Here we search among 10 crystals of space group Amm2 for one with an effective electron mass of 0.51 mₑ, within 0.02 mₑ. Each candidate is calculated in turn with PBEsol in SIESTA 5.4.2. From earlier calculations, the band gap of each candidate is already known, and the table below lists these values.

```
candidate      band gap (eV)
Ba2CaZr3O9             3.205
ScTaPb2O6              2.581
PbZrO3                 2.535
Ba2CaZr2HfO9           3.277
Zr2SiSnO8              1.561
Zr2HfSiO8              3.421
BaTiO3                 2.046
La2YScO6               3.268
MgZn2CdO4              0.742
SrCaLi4Nb4O14          1.914
```

For crystals of space group Amm2, earlier results suggest that the effective electron mass is mostly larger where the band gap is larger. We let this guide the search. Starting with Ba2CaZr2HfO9, we get 0.55 mₑ. The result is above the target, so we pick a crystal with a smaller band gap. Ba2CaZr3O9, at 3.205 eV, gives 0.59 mₑ. For Ba2CaZr3O9 the result moved the wrong way, against the rule of thumb, which shows that the band gap does not settle everything. The search continues. To bring the result down, we choose ScTaPb2O6, whose band gap is smaller at 2.581 eV. The calculation gives 0.50 mₑ. This crystal meets the target of 0.51 mₑ within the tolerance, which ends the search after three runs.